## Finding the shear strain between [110] and [001] at which InP (zinc blende) reaches a target minimum direct gap

The minimum direct gap of InP (zinc blende) depends on the shear strain between [110] and [001]. Runs with r2SCAN in the unnamed code are used to find where it comes to 0.89 eV, within 0.01 eV. Runs can only be done at 0, +1.2, +2.4 and +3.6 %. Nothing in between is available.

We start at 0 % and obtain 1.03 eV. With the first run at an extreme setting giving too high a value, there was only one way to go, and +1.2 % was run next, giving 0.99 eV.

The linear estimate from the last two runs puts the target near +4.2 %. We run at +3.6 %, the closest setting, and obtain 0.89 eV. The target of 0.89 eV is met within the tolerance, and the search finishes after three runs.